## Screening of crystals that contain silicon for minimum direct gap

Calculations with TASK in GPAW, made for one candidate at a time, are used to identify which of 10 crystals that contain silicon has a minimum direct gap of 1.2 eV, within 0.2 eV. The geometries come from an earlier relaxation with PBEsol. The mean atomic mass is already known for every candidate and is listed below.

```
candidate     structure  mean atomic mass (u)
Si4GePb            Imm2                  65.4
SiSn        zinc blende                  73.4
SnSiO4             Cmmm                  35.1
SiC         zinc blende                  20.0
Mg2SiGeN4           I-4                  25.7
Si5Sn              P3m1                  43.2
Si2GeSnO8          Pmmm                  31.3
HfPtSi     half-Heusler                 133.9
Si5Ge              P3m1                  35.5
Si4GeSn            Imm2                  50.6
```

Earlier results for crystals that contain silicon show that those with a higher mean atomic mass mostly have a smaller minimum direct gap, and this guides the choice. For the first candidate, Si4GePb, the minimum direct gap comes out as 0.4 eV. Too low a result leads to Si4GeSn, a candidate with a lower mean atomic mass (50.6 u). The calculation gives 0.7 eV. A linear estimate puts the target at a mean atomic mass of about 25.9 u. Of the remaining crystals, Mg2SiGeN4 is nearest, at 25.7 u, and it yields 5.0 eV. The last two results, on a straight line, point to a mean atomic mass near 47.7 u. Among the candidates not yet calculated, Si5Sn (43.2 u) lies nearest and gives 1.1 eV. That crystal meets the target of 1.2 eV, and the search stops here.